In this exercise, the pressure is varied until the maximum zone-centre phonon frequency without LO shift of ScInAsCl (R3m) equals 371.43 cm⁻¹ within 2.00 cm⁻¹. The values are calculated with rev-vdW-DF2 using VASP 6.6.1. Runs may be carried out at 0, 2, 4 and 8 GPa, and at no other settings.

Starting at 0 GPa, we obtain 362.37 cm⁻¹. The first run was placed at one end of the range of settings, and its result came out too low. Only settings on one side are left to try, so the search moves to 4 GPa, which gives 384.19 cm⁻¹. From a linear estimate based on the last two runs, the target should be reached at about 1.7 GPa. The run at 2 GPa, the nearest possible setting, gives 372.02 cm⁻¹. This lies within the tolerance of the target, and the search ends here after three runs.